Target in-plane stress of TiCoNiSi3 (R3m) via control of biaxial strain in the (0001) plane

Objective: find the biaxial strain in the (0001) plane at which the in-plane stress of TiCoNiSi3 (R3m) reaches 2.343 GPa within 0.500 GPa. Each run is a PBE calculation in VASP. Runs are available only at the following settings: -2, -1, +1 and +2 %.

The first run is made at -2 % and gives -5.344 GPa. Because more stretching needs more tensile stress, and the value obtained so far is too low, the search moves to -1 %. This run gives -2.554 GPa. A straight line through the two most recent results crosses the target at approximately +0.8 %. Calculated at +1 %: 2.484 GPa. This is within the tolerance, and the search ends.

Runs, in chronological order:

| strain (%) | in-plane stress (GPa) |
|---|---|
| -2 | -5.344 |
| -1 | -2.554 |
| 1 | 2.484 |